Which of 13 crystals of space group Imm2 has a formation energy of −0.4323 eV/atom, to within 0.0800 eV/atom? To answer this, candidates are calculated one after another with r2SCAN in the unnamed code. The table below lists the mean nearest-neighbour distance of the candidates, taken from earlier calculations.

| candidate | mean nearest-neighbour distance (Å) |
|---|---|
| InFe2Pb | 2.704 |
| Zr3Mn3Ir3Si2Ge | 2.640 |
| ScTaNb2Re2 | 2.791 |
| AlGaInAs3 | 2.493 |
| Sr2Ca2Sb2O | 2.779 |
| Cu2GeTe3 | 2.566 |
| HfTaNbC3 | 2.248 |
| BaSrPb2O6 | 2.250 |
| Al4GaP5 | 2.369 |
| TaNbP2 | 2.533 |
| GeSn | 2.622 |
| YSc2In2N5 | 2.286 |
| Pd3Rh5Mo | 2.669 |

Among crystals of space group Imm2, a larger mean nearest-neighbour distance has in earlier results mostly gone with a higher formation energy, and the selection is guided accordingly. The search begins with Cu2GeTe3, which gives −0.1192 eV/atom. This is too high, so a crystal with a smaller mean nearest-neighbour distance is taken next. The choice is AlGaInAs3, with a mean nearest-neighbour distance of 2.493 Å, and it gives −0.4780 eV/atom. Accordingly, this is the crystal sought, and the search is concluded.